This search varies the biaxial strain in the (100) plane for IrRu3 (Imm2). The target volume per atom is 13.77 Å³, within 0.03 Å³. Each run is a calculation with PBE in VASP 6.6.1. Calculations can be done at -1.6, -0.8, 0, +0.8 and +1.6 % and at no other setting.

First run at +0.8 %. Result: 14.09 Å³. Result so far: too high. From physics, stretching a crystal usually gives it more volume. The search therefore continues with 0 %, which gives 13.93 Å³. Drawing a straight line through the last two results points to about -0.80 %. The next run is at -0.8 %, the nearest possible. It gives 13.78 Å³. At -0.8 %, the result is 13.78 Å³. The target is met after three runs.